The question is at which biaxial strain in the (001) plane the volume per atom of Mo6PbSe4S4 (P-1) reaches 20.792 Å³, within 0.020 Å³. This is answered by calculations with PET-OMat-S in UPET 0.3.1. Only a fixed set of settings can be used for the runs, namely -0.5, 0, +0.5 and +1 %.

Starting at 0 %, the result is 20.635 Å³. The value so far is too low. Since stretching a crystal usually gives it more volume, the next run uses +0.5 %, which gives 20.797 Å³. This meets the target: at +0.5 %, 20.797 Å³ is obtained, after two runs in total. If the runs are interpolated, exactly 20.792 Å³ corresponds to about +0.485 %.